## How we set the density of La2AlFeO6 (P4/mmm) by changing the pressure

We used VASP with PBE to work out which pressure gave La2AlFeO6 (P4/mmm) a density of 6.86 g/cm³, allowing 0.02 g/cm³ either way. Only the settings 0, 3, 6 and 12 GPa are admissible for the calculations.

We started at 0 GPa and got 6.75 g/cm³.

Since pressure raises the density, and our value was too low, we went to 3 GPa next. It came out at 6.85 g/cm³. This result was close enough to the target of 6.86 g/cm³, and the search ended after two runs.